Determination of the biaxial strain in the (001) plane at which SrRuO3 (I4/mcm) attains a specified in-plane stress

The aim is to find the biaxial strain in the (001) plane at which SrRuO3 (I4/mcm) has an in-plane stress of -7.5 GPa, to within 1.0 GPa. Calculations were performed with r2SCAN using VASP. The search is restricted to the computed settings, namely -3, -1.5, +1.5 and +3 %.

The first run, at -3 %, gives -10.6 GPa. As more stretching needs more tensile stress, and the value obtained so far was too low, the search continued with -1.5 %. The result was -5.2 GPa. Between the adjacent settings -3 % and -1.5 % the result passes -7.5 GPa, but neither setting gives a value within the tolerance. The best available is -1.5 %, which gives -5.2 GPa. Interpolating linearly between the two suggests that the target would be reached near -2.1 %.